## Crystals of space group I4_1/amd: locating a crystal with a chosen net spin moment per atom

We search 9 crystals of space group I4_1/amd for a net spin moment per atom of 1.546 μB. The tolerance is 0.050 μB. Candidates are calculated one after the other with r2SCAN in VASP 6.6.1. For each candidate, the mean nearest-neighbour distance is known from earlier calculations. The values are as follows.

```
candidate  mean nearest-neighbour distance (Å)
LiFeO2                                    2.02
PrMg2                                     3.29
MgCr2O4                                   1.97
Fe2PO5                                    1.73
VO2                                       1.90
Mn3GaCo4                                  2.45
ZnCuO2                                    2.05
CeVO4                                     1.83
CdFe2O4                                   2.05
```

Among crystals of space group I4_1/amd, those with a larger mean nearest-neighbour distance mostly have a larger net spin moment per atom, according to earlier results. The search uses this trend.

We start with LiFeO2. It gives 1.242 μB. Below the target, the search moves to a larger mean nearest-neighbour distance and takes Mn3GaCo4 (2.45 Å). This gives 1.514 μB. The tolerance is met. The search is complete after two runs.